Which of 10 crystals of space group I422 has a formation energy of 0.192 eV/atom, within 0.020 eV/atom? The formation energy is calculated with SevenNet-0 in SevenNet, one candidate at a time.

The following table gives the mean atomic mass, which is known in advance for all candidates:

```
candidate	mean atomic mass (u)
MnRuSn4	105.1
HgRhPb4	188.7
YAl3Te4	85.0
YIn3Te4	118.0
In4NiAg	104.3
Al4CuIr	60.6
In4CuAg	105.1
CoHgPb4	181.4
YGa3Te4	101.1
ZnCdCu2F8	38.1
```

Earlier results for crystals of space group I422 show that those with a higher mean atomic mass mostly have a higher formation energy, and this guides the choice.

As a first candidate, YGa3Te4 gives −0.523 eV/atom. With the value below the target, CoHgPb4 is chosen for its higher mean atomic mass of 181.4 u. It yields 0.205 eV/atom. Since the result lies within the tolerance, the search is over and this crystal is the one sought.